Our task concerns CdF2 (fluorite). We look for the pressure at which its volume per atom is 12.03 Å³, within 0.05 Å³. The calculations use PET-OMAD-S+D3(BJ) and run in UPET. Keep in mind that only a few settings are available. They are 0, 3, 6, 9 and 12 GPa.

Let us start with 6 GPa. The result is 12.25 Å³. The current value is too high. Here the physics helps, since pressure lowers the volume per atom. The next setting is therefore 12 GPa. It gives 11.79 Å³.

Let us use a straight line through the last two results. It suggests about 8.9 GPa. The closest setting we can run is 9 GPa. The result there is 12.01 Å³. This result is within the tolerance. No more runs are needed.